We want to find, among 10 crystals of four elements, one whose bulk modulus is 184 GPa to within 5 GPa. Each candidate is calculated in turn with SevenNet-0 in SevenNet 0.13.0. Earlier calculations give the volume per atom for every candidate, as listed in the following table.

```
candidate           volume per atom (Å³)
LiHgPO4 (Pnma)                      12.6
NiIr3Si2Ge2 (Fmm2)                  14.3
La2HfPbO6 (R-3)                     16.5
CaMnIrP2 (I-4m2)                    15.4
ZnAl4CuO8 (F-43m)                    9.8
Mg2Sc3GaO8 (R-3m)                   11.9
Co2Cu4PtRu (P4mm)                   12.4
Ga2In2SbP3 (Cm)                     25.6
In6IrSn2O8 (Fm-3m)                  16.7
Zn2CdCuO4 (Pm)                      13.3
```

Earlier results for crystals of four elements show that those with a larger volume per atom mostly have a lower bulk modulus. This guides the choice of the next candidate.

We begin with Mg2Sc3GaO8, which gives 143 GPa. This is too low, so we turn to a crystal with a smaller volume per atom: ZnAl4CuO8, with 9.8 Å³. It gives 183 GPa. This crystal is the one we were looking for, found after two runs.